Searching crystals that contain tellurium for a target band gap

This part records a search among 13 crystals that contain tellurium for a band gap of 1.64 eV, within 0.05 eV. Each candidate was calculated on its own with PBE0@PBE in GPAW. The structures used here had already been relaxed with PBE+D3(BJ). I already had the mean atomic mass of each candidate. The list follows.

| candidate | mean atomic mass (u) |
|---|---|
| GaIn3Te4 (P3m1) | 115.6 |
| Ga3TeSe2 (Cm) | 82.5 |
| Sb4TeSeS2I4 (Pm) | 105.4 |
| BiAsTeSe2 (R3m) | 113.9 |
| Ga4TeSe3 (P3m1) | 80.4 |
| Mo2TeSe2S (P3m1) | 84.9 |
| Al2TeSe (R3m) | 65.1 |
| Sb2TeSI2 (Pmn2_1) | 109.5 |
| GaTeCl (Pnnm) | 77.6 |
| Bi2Sb2Te5S (Pm) | 133.2 |
| WMoTe4 (Cm) | 131.7 |
| InTeCl (P6_3mc) | 92.6 |
| Al4TeSe2S (P3) | 53.2 |

In my earlier results for crystals that contain tellurium, those with a higher mean atomic mass mostly have a smaller band gap. I used this to guide the choice, but only within crystals that contain tellurium. The first candidate was Al4TeSe2S. Its band gap came out as 2.44 eV. To bring the value down, I turned to a crystal with a higher mean atomic mass. That was Ga3TeSe2, at 82.5 u, which gave 1.81 eV. From a linear estimate through the last two results, the target lies near a mean atomic mass of 90.4 u. The closest remaining candidate is InTeCl, at 92.6 u. It gave 1.92 eV. Here InTeCl went the wrong way, contrary to the rule of thumb. Clearly more than the mean atomic mass matters, and I went on from there. To bring the value down, I turned to a crystal with a higher mean atomic mass. That was Sb4TeSeS2I4, at 105.4 u, which gave 2.32 eV. The result for Sb4TeSeS2I4 moved away from the target, against the rule of thumb, so the mean atomic mass is not all that counts here. I carried on with the search regardless. Since the result was too high, the next candidate needed a higher mean atomic mass. I chose WMoTe4, with 131.7 u, and got 1.67 eV. That matches the target of 1.64 eV within the tolerance, which makes this crystal the one sought. The search took five runs.